Target: a band gap of 4.086 eV, within 0.200 eV, among 11 crystals that contain potassium. Candidates are calculated sequentially with HSE06@PBE in GPAW 26.7.0. The geometries used here were obtained from an earlier relaxation with PBE.

For all candidates, the mean atomic mass is available in advance:

| candidate | structure | mean atomic mass (u) |
|---|---|---|
| RbK3Cd4Cl12 | Im-3m | 53.9 |
| KNaHI | P4mm | 47.5 |
| K2MgGeO4 | F-43m | 29.9 |
| KLiSO4 | P6_3 | 20.3 |
| KAs4BrO6 | P6/mmm | 42.9 |
| K2PbAs2 | Ibam | 87.0 |
| K4ZnSbAs | R3m | 59.8 |
| K2WO4 | spinel | 46.6 |
| K4I2O | I4/mmm | 60.9 |
| KCaF3 | cubic perovskite | 27.2 |
| KSbO2 | R-3m | 48.2 |

Earlier results for crystals that contain potassium show that those with a higher mean atomic mass mostly have a smaller band gap, and this guides the choice of the next candidate.

The first candidate is KSbO2, with a calculated band gap of 1.062 eV.

The result lies below the target. We therefore move to a lower mean atomic mass and try KCaF3 (27.2 u), which gives 8.253 eV.

A linear estimate from the last two results suggests a mean atomic mass of roughly 39.4 u. The nearest remaining candidate is KAs4BrO6, at 42.9 u, which yields 3.966 eV.

That matches the target within the tolerance, and the search stops.